Calculations with r2SCAN+rVV10 in the unnamed code were used to find the biaxial strain in the plane normal to [001] that brings the shortest interatomic distance of SnSe2 (2H-MoS2 type) to 2.803 Å within 0.010 Å. Within this data set, the setting takes the values -4.92, 0, +3.36 and +3.68 % only.

The search starts at +3.68 %, with a result of 2.837 Å. The value obtained so far is too high, and stretching a crystal usually moves its atoms apart. The search therefore moved to +3.36 %, where the result is 2.832 Å. From a straight line through the previous two runs, the target is expected at about +1.50 %. The next run was therefore made at 0 % and gives 2.779 Å. Between the adjacent settings 0 % and +3.36 % the result passes the target of 2.803 Å, but at neither setting is it within the tolerance. The best available setting is 0 % (2.779 Å). Interpolating linearly gives approximately +1.52 %.